This search looks among 12 crystals of the NiAs type for a volume per atom of 17.4 Å³ within 0.6 Å³. Candidates are taken one by one, and each is calculated with r2SCAN+D3(BJ) in GPAW 26.7.0. The table gives the known mean atomic mass of every candidate.

<table>
<tr><th>candidate</th><th>mean atomic mass (u)</th></tr>
<tr><td>AlN</td><td>20</td></tr>
<tr><td>BN</td><td>12</td></tr>
<tr><td>GaTe</td><td>99</td></tr>
<tr><td>MgSe</td><td>52</td></tr>
<tr><td>ZnSe</td><td>72</td></tr>
<tr><td>BeTe</td><td>68</td></tr>
<tr><td>GaSe</td><td>74</td></tr>
<tr><td>GaAs</td><td>72</td></tr>
<tr><td>GaN</td><td>42</td></tr>
<tr><td>GaS</td><td>51</td></tr>
<tr><td>CdSe</td><td>96</td></tr>
<tr><td>AsS</td><td>53</td></tr>
</table>

For crystals of the NiAs type, earlier results suggest that the volume per atom is mostly larger where the mean atomic mass is higher. We use this as a guide.

The first candidate is BN, and its volume per atom comes out as 5.3 Å³. The value is too low. BeTe, whose mean atomic mass is higher at 68 u, comes next and gives 18.9 Å³. From a straight line through the two most recent results, the target corresponds to a mean atomic mass of about 62 u. The closest remaining crystal is AsS (53 u), with a result of 18.3 Å³. We next take AlN, whose mean atomic mass of 20 u is closest to the linear estimate of 30 u from the last two results. It gives 8.4 Å³. A linear estimate from the last two results places the target near a mean atomic mass of 50 u. The nearest remaining candidate is GaS (51 u), which yields 17.6 Å³. This meets the target: GaS has 17.6 Å³, found in five runs.